Using PBEsol in GPAW 26.7.0, the Debye temperature is calculated candidate by candidate until one of the 15 crystals of space group P-4m2 comes within 20.0 K of 416.3 K. Already available for all candidates is the mean atomic mass, given in this table.

```
candidate   mean atomic mass (u)
B2SbAs                     54.58
Cd2TeSe                   107.85
InAlN2                     42.45
NaLiHgTe2                  97.14
Co2IN                      64.69
In2AsN                     79.64
Ga3InAs4                   77.96
GeC3                       27.17
MgHgS2                     72.25
Li2Zn2SbP                  49.56
TiVC2                      30.71
Li2Ga2SiGe                 42.34
AlInAs2                    72.91
AgGaS2                     60.43
AlIn5P6                    65.58
```

The choice of candidates follows a pattern seen in earlier results for crystals of space group P-4m2: a higher mean atomic mass mostly comes with a lower Debye temperature.

Starting with MgHgS2, the calculation gives 210.7 K.

That is too low, so a crystal with a lower mean atomic mass comes next: Li2Zn2SbP, with 49.56 u. It gives 366.2 K.

Following a straight line through the previous two results, a mean atomic mass of about 42.25 u should hit the target. The candidate nearest to that is Li2Ga2SiGe (42.34 u), giving 408.5 K.

Here the search is complete. This is the crystal that matches 416.3 K.